Picking a crystal by its density of states near the Fermi level from crystals of space group Pm-3m

Which of 12 crystals of space group Pm-3m has a density of states near the Fermi level of 0.47 states/eV per atom, within 0.02 states/eV per atom? I calculate the density of states near the Fermi level with r2SCAN+D3(BJ) in GPAW 26.7.0, one candidate at a time.

The table below lists the volume per atom of each candidate, taken from earlier calculations.

```
candidate  volume per atom (Å³)
Ca3MgO                    24.10
Te                        31.55
In                        27.17
Se                        21.79
Sn                        28.00
Si                        15.91
Sr3MgO                    29.51
Sb                        28.76
Ba3MgO                    34.91
As                        19.43
P                         14.16
LaB6                      10.10
```

To pick candidates, I rely on what earlier results show for crystals of space group Pm-3m: those with a larger volume per atom mostly have a higher density of states near the Fermi level.

1. The first candidate is As, and its density of states near the Fermi level comes out as 0.37 states/eV per atom.
2. The result is below the target. I therefore choose Ca3MgO, with a larger volume per atom of 24.10 Å³, and get 0.51 states/eV per atom.
3. From a linear estimate through the last two results, I expect the target near a volume per atom of 22.77 Å³. The closest remaining candidate is Se, at 21.79 Å³. It yields 0.46 states/eV per atom.

It matches the target of 0.47 states/eV per atom within the tolerance, so this is the crystal I was looking for.